For Si5Ge (I-4m2), we seek the biaxial strain in the (001) plane that yields a density of 2.909 g/cm³ to within 0.006 g/cm³, by means of r2SCAN calculations in VASP 6.6.1. The settings considered here are limited to -2.25, -1.5, -0.75 and 0 %.

At 0 %, the first run returns 2.872 g/cm³. The present value is too low. Because stretching a crystal usually lowers its density, the appropriate next setting is -1.5 %, and this yields 2.928 g/cm³. A linear estimate based on the last two runs places the target near -0.99 %. The closest setting available is -0.75 %, which yields 2.899 g/cm³. No admissible setting is found: -1.5 % and -0.75 % are neighbouring settings whose results bracket 2.909 g/cm³, but neither lies within the tolerance. The nearest result, 2.899 g/cm³, is obtained with -0.75 %, and a straight line between the two results reaches the target at about -1.01 %.